# Picking out one of the point defects in crystals that contain sulfur by its change in volume per atom

Let's find which of 12 point defects in crystals that contain sulfur reaches a change in volume per atom of -1.4 %, within 0.1 %. The change in volume per atom of each candidate comes from MACE-MPA-0+D3(BJ) in MACE, one at a time. We can start from what earlier calculations tell us, namely the distance to the site's neighbours of each candidate:

| candidate | crystal structure | defect | mean distance to neighbours (Å) |
|---|---|---|---|
| W2Mo2SeS7 | P3m1 | Te-doped, cell of 48 atoms | 2.700 |
| WS2 | P6_3/mmc | Ru-doped, cell of 24 atoms | 2.381 |
| Mg3FeS8 | R-3 | 12.5% N | 1.683 |
| HfSeS | P3m1 | Te-doped, cell of 36 atoms | 2.850 |
| Al8Se7S | P3m1 | Cl-doped, cell of 64 atoms | 2.470 |
| GaInSeS | R3m | As-doped, cell of 28 atoms | 2.443 |
| In3SbSe4S2 | Cm | 25% As | 2.703 |
| Zn2HgSeS2 | P3m1 | 16.7% Al | 2.359 |
| WMoSe3S | P3m1 | Cr-doped, cell of 24 atoms | 2.405 |
| Zr2HfSeS5 | P3m1 | Br-doped, cell of 36 atoms | 2.800 |
| ZrHfSeS3 | P3m1 | Sb-doped, cell of 36 atoms | 2.928 |
| SnSeS | P3m1 | Sb-doped, cell of 24 atoms | 2.659 |

For point defects in crystals that contain sulfur, the distance to the site's neighbours and the change in volume per atom have mostly risen together in earlier results: a larger distance to the site's neighbours, a larger change in volume per atom. That tells us where to look next.

1. The first candidate is Cl-doped Al8Se7S, which gives -0.4 %.
2. We're over the target, so the next candidate should have a smaller distance to the site's neighbours. Zn2HgSeS2 with 16.7% Al has 2.359 Å, and it comes out at -1.4 %.

This result falls within the tolerance, which makes this crystal the one being looked for.